For 10 crystals of space group Cm that contain arsenic, the task is to find one whose effective hole mass equals 0.122 mₑ within 0.009 mₑ, by calculating the effective hole mass of single candidates in GPAW 26.7.0 with r2SCAN. All structures were relaxed beforehand with PBE, and these geometries were kept for the present calculations. Values of band gap from earlier calculations are given for all candidates in the following table.

```
candidate    band gap (eV)
Al2Ga2Sb3As            0.6
Al4AsP3                1.8
Al2GaAsP2              1.9
AlGa3AsP3              1.8
Ga7InAs3P5             1.3
AlGaSbAs               0.8
AlGa7As8               0.8
Al2Ga2AsP3             1.7
AlGa5As6               0.8
Al8Sb3As5              1.1
```

Among crystals of space group Cm that contain arsenic, a larger band gap has mostly been found together with a larger effective hole mass in earlier results, and the search is guided accordingly.

A first calculation for Al2GaAsP2 gave an effective hole mass of 0.338 mₑ. To bring the value down, the search moved to a smaller band gap: AlGaSbAs, with 0.8 eV, gave 0.213 mₑ. Since the value was above the target, Al2Ga2Sb3As was tried next, with a smaller band gap of 0.6 eV. The result was 0.131 mₑ. This crystal reproduces 0.122 mₑ within the tolerance and is therefore the one that was looked for.